For YAlInN3 (I4mm), the task is to locate the pressure that gives a band gap of 0.897 eV, with a tolerance of 0.006 eV. The runs are done with PBEsol in VASP. Runs exist for 0, 2.5, 5, 7.5 and 10 GPa and for no other settings, so the question has to be answered on this grid.

At 2.5 GPa, the starting point, the result is 0.966 eV. The result is too high, but from one point we cannot yet see the direction. A second run at 5 GPa gives 0.937 eV. From a straight line through the two latest points, the target should lie near 8.4 GPa. The closest setting available, 7.5 GPa, yields 0.908 eV. That step was not large enough, although the direction was correct. At 10 GPa, further along, the result is 0.880 eV. No setting meets the tolerance. The target of 0.897 eV falls between the results for the neighbouring settings 7.5 GPa and 10 GPa, and there is no setting between these two to try. Of the two, 7.5 GPa comes closer, giving 0.908 eV. Interpolating linearly, we would expect the target near 8.5 GPa.